Target: a band gap of 1.466 eV for MgZn4SeS4 (R3m), within 0.020 eV. Calculations with PBE in VASP search over strain along [0001] under uniaxial stress. Available settings for runs: 0, +1.5, +3 and +4.5 %, and none in between.

The first run, at 0 %, gives 1.705 eV.

The first run used the extreme setting and gave a value that is too high, so only settings on one side remain. The next is +3 %, which gives 1.465 eV.

This is within tolerance of the target, 1.466 eV, and the search ends after two runs.